### Determination of the pressure that yields a prescribed mean nearest-neighbour distance in Al3Ni2 (P-3m1)

The pressure at which the mean nearest-neighbour distance of Al3Ni2 (P-3m1) reaches 2.399 Å, within 0.002 Å, is sought here by calculations with EAM in LAMMPS 22 Jul 2025. The settings considered here are restricted to 0, 2, 4 and 6 GPa.

Starting at 2 GPa, the calculation gives 2.412 Å.

It is known that pressure usually brings the atoms closer together. With the current value too high, the calculation was therefore repeated at 4 GPa, which yielded 2.400 Å. The target is thus reached within the tolerance, and the search was completed after two runs.